This section searches 9 films that contain indium for one whose surface energy equals 0.319 J/m², allowing a deviation of 0.020 J/m². Each candidate is calculated separately in the unnamed plane-wave code with PBEsol. Previous calculations have established the mean nearest-neighbour distance of each candidate. The table below presents these values.

\begin{tabular}{lrrr}
\hline
candidate & crystal structure & film & mean nearest-neighbour distance (Å) \\
\hline
GaIn3N4(11-20) & R3m & 5.2 Å & 2.0090 \\
InAuSn(10-11) & R-3m & 8.0 Å & 2.7389 \\
InBi(101) & P4/nmm & 6.9 Å & 3.0839 \\
LaInO(100) & P4/nmm & 4.0 Å & 2.4514 \\
Ga2InAsP2(010) & Imm2 & 6.0 Å & 2.4014 \\
GaInBiAs(11-20) & R3m & 6.6 Å & 2.5653 \\
GaIn3P4(010) & Cm & 6.1 Å & 2.4400 \\
GaInSb2(010) & Cm & 8.6 Å & 2.7831 \\
Al2Ga3InSb6(010) & Cm & 13.1 Å & 2.6592 \\
\hline
\end{tabular}

Among films that contain indium, a larger mean nearest-neighbour distance has generally been found to accompany a lower surface energy in earlier results. The selection of candidates is guided accordingly.

The calculation for GaInSb2(010), taken first, gives 0.460 J/m². The result is above the target, which points to a crystal with a larger mean nearest-neighbour distance. For InBi(101), with a mean nearest-neighbour distance of 3.0839 Å, the value obtained is 0.329 J/m². The result matches the target of 0.319 J/m² within the tolerance, so this crystal is identified as the one sought.